Calculations with PBE in VASP are used to find at which biaxial strain in the (010) plane the strain normal to the plane of ZnSiN2 (Pna2_1) comes to −0.7 %, within 0.1 %. Runs could be performed at -2, -1, +1 and +2 % and at no other settings.

The first run, at +2 %, gives −1.2 %. The value so far was too low. Since a crystal that is stretched in a plane usually gets thinner across it, the next run moved to +1 %, which gave −0.7 %. That result is within the tolerance, and no further runs were needed.